**How the minimum optical phonon frequency of LaBO3 (P2_1/m) depends on strain along [001] under uniaxial stress: status of the search**

The aim of this search is the strain along [001] under uniaxial stress that brings the minimum optical phonon frequency of LaBO3 (P2_1/m) to 76.8 cm⁻¹ within 2.0 cm⁻¹. All runs use PBE in VASP 6.6.1. Runs are possible only at -2, -1, 0 and +1 %, so the answer has to come from these settings.

I started at -1 %, which gives 63.7 cm⁻¹. This is too low. One run does not tell me which direction to go, so I made a second run at -2 %, which gives 75.6 cm⁻¹. That is close enough to the target of 76.8 cm⁻¹, and the search ends here.